# Screening of crystals of space group R3 that contain oxygen for a given minimum direct gap

This search looks for a minimum direct gap of 4.648 eV, within 0.200 eV, among 13 crystals of space group R3 that contain oxygen. Each candidate is calculated in turn with WC in GPAW 26.7.0. All structures had been relaxed with PBEsol before these calculations.

The mean atomic mass is already known for every candidate, as listed below.

```
candidate	mean atomic mass (u)
Li2TaNbO6	38.4
SiGeSn2O6	43.4
KLiBi2O6	56.0
Al3InO6	29.2
Zn2GeSnO6	41.8
Al3GaO6	24.7
InCo3O6	38.8
HfZn2SnO6	52.4
NaLiBi2O6	54.4
LiTa2AuO6	66.2
Li7TaO6	23.3
LiTa2AgO6	57.3
LiTa2CuO6	52.8
```

Previous results on crystals of space group R3 that contain oxygen indicate that the minimum direct gap is mostly smaller where the mean atomic mass is higher. The search relies on this trend.

The first candidate is Zn2GeSnO6. Its minimum direct gap comes out as 1.390 eV.

The result undershoots. A lower mean atomic mass should help, so we take Li7TaO6 (23.3 u). It returns 4.671 eV.

The target, 4.648 eV, is thus met by this crystal. In total the search took two runs.